Locating the strain along [100] under uniaxial stress at which Ga3AlAs4 (I-42m) attains a prescribed volume per atom

This section follows a search for the strain along [100] under uniaxial stress that gives Ga3AlAs4 (I-42m) a volume per atom of 23.71 Å³, within 0.01 Å³, the volume per atom being calculated with MACE-MPA-0 in MACE 0.3.16. The calculations, however, can be carried out only at the settings 0, +1, +2 and +3 %, and the answer must therefore be sought among these values.

The search opens with a run at 0 %, which gives 23.58 Å³.

It is known that stretching a crystal usually gives it more volume. With the current value too low, this fixes the side on which the search must continue, and the run with +2 % returned 23.71 Å³.

This meets the target 23.71 Å³ within the tolerance, which concludes the search after two runs.